The question in this part is which of 12 crystals of space group P4mm has a maximum atomic spin moment of 4.139 μB, within 0.100 μB, where the maximum atomic spin moment is calculated for one candidate at a time with PBEsol in VASP 6.6.1. The crystal structures used here had already been relaxed with PBE before these calculations were carried out. The density of states near the Fermi level of each candidate is already known from earlier calculations and is listed in the table below.

| candidate | DOS within 0.2 eV of the Fermi level (states/eV per atom) |
|---|---|
| Fe2Co2Au3Pt | 0.61 |
| Mn2Pt3Ir3B2 | 0.50 |
| MnFeCo3Ni3 | 1.10 |
| Ga2Fe3Co3C | 0.72 |
| Fe2Co2Ni3Pt | 0.73 |
| BaYFeCuO5 | 0.21 |
| ZrInFeAu | 0.56 |
| FeCo3Ni3Pt | 1.16 |
| ScTaFeCo | 0.67 |
| CeTi2Ge2Sb | 1.94 |
| CeTi2Si2Sb | 1.81 |
| CeTi2Sn2Sb | 2.26 |

Previous results for crystals of space group P4mm reveal a tendency for a higher density of states near the Fermi level to accompany a smaller maximum atomic spin moment, and the candidates were chosen with this in mind.

1. The first candidate is Fe2Co2Au3Pt, whose maximum atomic spin moment comes out as 3.025 μB.
2. As this is too low, a crystal with a lower density of states near the Fermi level was needed, so Mn2Pt3Ir3B2 (density of states near the Fermi level of 0.50 states/eV per atom) came next and gave 4.185 μB.

This is close enough to the target of 4.139 μB, so this crystal is the one that was sought, found after two runs.